I looked for a crystal among 13 point defects in crystals that contain tungsten with a defect formation energy of 4.7 eV within 0.2 eV, calculating one candidate at a time with MACE-MPA-0+D3(BJ) in MACE. Previous calculations provide the maximum shift of a host atom for all candidates, as follows:

| candidate | crystal structure | defect | max. shift of a host atom (Å) |
|---|---|---|---|
| WSe2 | P6_3/mmc | Se-on-W antisite, −1.2% biaxial strain in the (0001) plane, cell of 24 atoms | 0.22 |
| W3MoSe3S5 | P3m1 | S vacancy (site 3 of 5), cell of 35 atoms | 0.16 |
| WSeS | – | S-on-Se antisite, sheet, cell of 36 atoms | 0.04 |
| W3MoSe8 | P-6m2 | Se vacancy (site 2 of 4), cell of 35 atoms | 0.05 |
| W3MoS8 | Imm2 | W vacancy (site 2 of 2), cell of 23 atoms | 0.11 |
| W3MoSe4S4 | Cm | Se interstitial, cell of 25 atoms | 1.94 |
| WMoSeS3 | Cm | Mo vacancy, cell of 35 atoms | 0.18 |
| W4TeSe7 | Pm | Se vacancy (site 7 of 7), cell of 23 atoms | 0.10 |
| WMoTeS3 | P3m1 | Te vacancy (site 2 of 2), cell of 35 atoms | 0.06 |
| WTeS | P-6m2 | S vacancy, cell of 23 atoms | 0.05 |
| WMoTe2S2 | P-6m2 | W vacancy, −0.75% biaxial strain in the (0001) plane, cell of 23 atoms | 0.12 |
| W2Mo2Se7S | Cm | S-on-Se antisite (site 5 of 7), cell of 24 atoms | 0.05 |
| WMo3S8 | Pmm2 | W-on-Mo antisite (site 3 of 3), cell of 24 atoms | 0.02 |

Among point defects in crystals that contain tungsten, a larger maximum shift of a host atom has mostly gone with a higher defect formation energy in earlier results. That guided the choice here. The search begins with the Se vacancy in W4TeSe7, whose defect formation energy is 3.1 eV. Too low. I moved to a larger maximum shift of a host atom with the Se-on-W antisite in WSe2 (0.22 Å), which gives 4.7 eV. That meets the target of 4.7 eV, and the search stops after two runs.